Finding the strain along [010] under uniaxial stress that gives WMo3N4 (P2/m) a chosen density

The aim is to find the strain along [010] under uniaxial stress at which WMo3N4 (P2/m) has a density of 11.156 g/cm³, within 0.005 g/cm³. Method: PBEsol in VASP 6.6.1. Calculations can be done at -1, -0.5, 0, +0.5 and +1 % and at no other setting.

A run at 0 % yields 11.127 g/cm³.

The value so far is too low. Since stretching a crystal usually lowers its density, the next setting is -0.5 %. It gives 11.154 g/cm³. This meets the target of 11.156 g/cm³ within the tolerance, and the search ends after two runs.